Question: at which pressure does the shortest interatomic distance of TiP (P6_3/mmc) reach 2.413 Å, within 0.002 Å? I answer it with PBEsol calculations in the unnamed code. I can only run the calculations at -2, -1, 0, 0.3, 0.7, 1.5, 3, 5, 7.5 and 10 GPa.

Starting point: 3 GPa, giving 2.393 Å.

Pressure usually brings the atoms closer together. With the current value too low, that points me to 0 GPa, and the run there gives 2.408 Å.

A straight line through the last two runs reaches the target at about -1.00 GPa. The nearest available setting is -1 GPa, which gives 2.413 Å.

That is within the tolerance, so I stop here after three runs.